Which share of Pt replaced by Pd gives La3Pt2 (R-3) the density of states near the Fermi level I wanted

I wanted to find the share of Pt replaced by Pd at which La3Pt2 (R-3) has a density of states near the Fermi level of 1.04 states/eV per atom, give or take 0.01 states/eV per atom, and used PBE in CP2K to get there. I took the crystal structures from an earlier relaxation with r2SCAN and did not relax them again. My runs are limited to 0, 33.3, 66.7, 83.3 and 100 %, with nothing in between.

First I tried 33.3 %. That gives 0.97 states/eV per atom. The value is below the target, and with a single point I can't tell the direction, so I tried 0 % next, which gives 0.94 states/eV per atom. Wrong direction. Going to 66.7 %, on the other side, gives 1.00 states/eV per atom. The change was in the right direction, just too small, so the next run was at 83.3 %, which gives 1.01 states/eV per atom. That moves toward the target but falls short, so I pushed on to 100 %. The result is 1.03 states/eV per atom. That is within the tolerance, so I stopped there.